### Searching crystals of space group P3m1 that contain phosphorus for a target elastic constant C44

We have 9 crystals of space group P3m1 that contain phosphorus and want one whose elastic constant C44 is 20.9 GPa, give or take 1.0 GPa. We calculate the elastic constant C44 for one candidate after another with MACE-MPA-0 in MACE 0.3.16. Earlier calculations already give the formation energy of each candidate, so we list them here.

| candidate | formation energy (eV/atom) |
|---|---|
| Al5InPN5 | -0.9598 |
| Al6AsP5 | -0.6063 |
| Al2B2AsPN2 | -0.6448 |
| Al3As2P | -0.5240 |
| Al6AsP2N3 | -0.7487 |
| In3SbAsP | -0.1653 |
| MgGePN | -0.4557 |
| AlGaPN | -0.4981 |
| Al3GaIn4P8 | -0.3778 |

Earlier results for crystals of space group P3m1 that contain phosphorus show that those with a higher formation energy mostly have a lower elastic constant C44. We use that to pick which candidate to try. The first candidate is Al2B2AsPN2, which gives 60.2 GPa. That is too high, so we pick a crystal with a higher formation energy: Al3GaIn4P8, at -0.3778 eV/atom, which gives 32.7 GPa. A straight line through the last two results aims at a formation energy near -0.2632 eV/atom. So we run In3SbAsP, whose formation energy of -0.1653 eV/atom is the closest left, and get 16.0 GPa. Here the search comes up empty. The rule and the data so far tell us to look for a formation energy between -0.3778 eV/atom and -0.1653 eV/atom. We go through the remaining candidates, and none of them lies there. Of all the results, the value for In3SbAsP, 16.0 GPa, comes nearest.